We now ask at which biaxial strain in the (001) plane the volume per atom of YSc4InN6 (C2/m) reaches 12.66 Å³, to within 0.02 Å³, and we answer this with calculations using r2SCAN in VASP. The only settings at which we can run the calculation are 0, +0.8, +1.6 and +2.4 %.

We begin at 0 %, where the calculation yields 12.22 Å³. So far the result is too low. Physics tells us that stretching a crystal usually gives it more volume, and following that hint we move to +1.6 %, where the value comes out at 12.52 Å³. A straight line through the last two runs reaches the target at about +2.35 %. The nearest available setting is +2.4 %, which gives 12.67 Å³. The result therefore lies close enough to the target of 12.66 Å³, and we stop after three runs.